## What strain along [1-100] under uniaxial stress gives Hf2TaSeS5 (P3m1) the density we want?

The aim is to find the strain along [1-100] under uniaxial stress that gives Hf2TaSeS5 (P3m1) a density of 6.75 g/cm³, within 0.01 g/cm³. This is worked out with a series of calculations using PBE+D3(BJ) in VASP 6.6.1. Only 0, +1, +2 and +3 % are available as settings for the runs.

The search opens at 0 %, with a result of 6.87 g/cm³.

Physics gives a clear hint here, since stretching a crystal usually lowers its density. As the value so far is too high, the next step is +2 %, which yields 6.78 g/cm³.

A straight line through the last two runs reaches the target at about +2.7 %. The nearest available setting is +3 %, which gives 6.73 g/cm³.

No setting hits the target. The target of 6.75 g/cm³ lies between the results for +2 % and +3 %, two neighbouring settings, yet neither comes within the tolerance. The closest is +3 %, at 6.73 g/cm³. A straight line between the two results would reach the target at about +2.6 %.

All of the runs mentioned so far are collected below, in the order they were done.

| strain (%) | density (g/cm³) |
|---|---|
| 0 | 6.87 |
| 2 | 6.78 |
| 3 | 6.73 |